The question was at which volume per atom the pressure of W (diamond) comes to 12.8 GPa, within 2.0 GPa. I answered it by calculations with PBEsol in the unnamed plane-wave code. As it stands, we can compute results at 21.005, 21.96, 22.915, 23.751, 23.868, 25.779 and 26.734 Å³ and at no other settings.

The first run, at 23.751 Å³, gave 0.1 GPa. It is known that a smaller volume means a higher pressure. As the value was too low, the next run used 22.915 Å³, and the result was 5.7 GPa. A linear estimate from the last two runs places the target at about 21.86 Å³. I ran the nearest available setting, 21.96 Å³, and obtained 12.6 GPa. With this result the target is met within the tolerance, after three runs.

For completeness, the table below gives every run, in the order in which it was carried out.

```
volume per atom (Å³)	pressure (GPa)
23.751	0.1
22.915	5.7
21.96	12.6
```